Mean nearest-neighbour distance of Al2O3 (R3m) as a function of thickness of a film with (11-20) faces

Calculations with VASP at the PBEsol level are used to find the thickness of a film with (11-20) faces at which Al2O3 (R3m) has a mean nearest-neighbour distance of 1.7808 Å ± 0.0010 Å. No runs are provided outside the set 4.5, 6, 7.5 and 9.1 Å.

Run 1: 7.5 Å, result 1.7957 Å. Above target, direction unknown. Next run at 6 Å: 1.7813 Å. This value meets the target within the tolerance, and the search is finished after two runs.